In this example we have 10 crystals of space group P-43m that contain phosphorus and want to find one whose transverse speed of sound is 3.17 km/s, within 0.06 km/s. The transverse speed of sound is calculated for one candidate at a time, using PBE in VASP.

For each candidate we also know the mean nearest-neighbour distance from previous calculations. These values are collected in the following table.

```
candidate   mean nearest-neighbour distance (Å)
Ga4AsP3                                   2.402
Al3GaP4                                   2.383
Al4As3P                                   2.434
Ga4SbP3                                   2.443
In4SbP3                                   2.636
Zr4Co4Sb3P                                2.577
In4PN3                                    2.263
GaIn3P4                                   2.477
AlB3P4                                    2.063
Al4SbP3                                   2.442
```

To choose among the candidates, we rely on earlier results for crystals of space group P-43m that contain phosphorus. In those, a larger mean nearest-neighbour distance has mostly been accompanied by a lower transverse speed of sound.

1. To get started, we calculate AlB3P4 and obtain 6.12 km/s.
2. This is too high, so we next try a crystal with a larger mean nearest-neighbour distance: GaIn3P4, whose mean nearest-neighbour distance is 2.477 Å. It gives 2.79 km/s.
3. From a linear estimate based on the last two results, the target lies at a mean nearest-neighbour distance of about 2.430 Å. Among those left, Al4As3P is nearest (2.434 Å) and gives 3.55 km/s.
4. A linear estimate from the last two results gives a mean nearest-neighbour distance of about 2.455 Å. The closest remaining candidate is Ga4SbP3, at 2.443 Å. The result is 3.11 km/s.

That is close enough to 3.17 km/s, which makes this crystal the one we wanted. We needed four runs to find it.